### A crystal with a specified minimum direct gap from among crystals that contain lanthanum

Among 11 crystals that contain lanthanum, we searched for one with a minimum direct gap of 6.6 eV, within 0.1 eV, calculating one candidate at a time with VASP at the HSE06 level. Prior to these calculations, all structures were relaxed with PBE.

The mean atomic mass of each candidate, which was already known, is listed in the following table.

```
candidate  structure  mean atomic mass (u)
LaGaBi2O6         R3                  72.3
LaTaPb2O6       C2/m                  83.0
La2TiZnO6        R-3                  48.7
LaTiSbO6        P312                  44.9
LaLuAl2O6      P-3m1                  46.4
LaAsO3        P2_1/m                  52.4
LaCuTeO       P4/nmm                  86.5
LaTaO4         P-4m2                  64.0
LaScSi2O7         C2                  32.0
LaY2ScO6          R3                  45.8
LaCr2BO6         R32                  35.0
```

Since earlier results for crystals that contain lanthanum show that a higher mean atomic mass mostly goes with a smaller minimum direct gap, the candidates are chosen with this in mind. The search starts with LaCuTeO, which yields a minimum direct gap of 2.3 eV. Since the result falls short of the target, we moved to a lower mean atomic mass and calculated LaScSi2O7 (32.0 u), obtaining 6.6 eV. With this result, the search has found the crystal it was looking for, after two runs.